Among 17 crystals of three elements, we look for one with a density of 5.75 g/cm³ within 0.30 g/cm³, calculating the density with SevenNet-l3i5 in SevenNet for one candidate at a time.

For all candidates, the mean atomic mass is known in advance, as the following table shows.

```
candidate  structure  mean atomic mass (u)
AlAgAu           R3m                 110.6
Mn2FeNi         P2/m                  56.1
CoNiO3           R3c                  33.1
Si3GeO8         P321                  23.7
Fe2NiIr       P4/mmm                  90.7
MgCo6Ge6      P6/mmm                  62.6
CsKBr2        P4/mmm                  83.0
Al3SbAs2       I-4m2                  58.8
V2SiC           R-3m                  35.5
ZnCuTe2         P3m1                  96.0
GaCuF4          Cmmm                  34.9
Zn3CdO4        Pm-3m                  46.6
LuCo4P2     P4_2/mnm                  67.5
Zr3Ta2C5       P-6m2                  69.6
Co6Si5Ge        Pmm2                  47.2
TiIrSi4         Amm2                  58.7
AlGaCu6         Pmm2                  59.7
```

Earlier results for crystals of three elements show that those with a higher mean atomic mass mostly have a higher density. This guides the choice of candidates. We begin with Fe2NiIr, which gives 12.02 g/cm³. The value exceeds the target, so we move to CoNiO3, whose mean atomic mass of 33.1 u is lower. It gives 5.98 g/cm³. With this value within the tolerance, the search has found its crystal after two runs.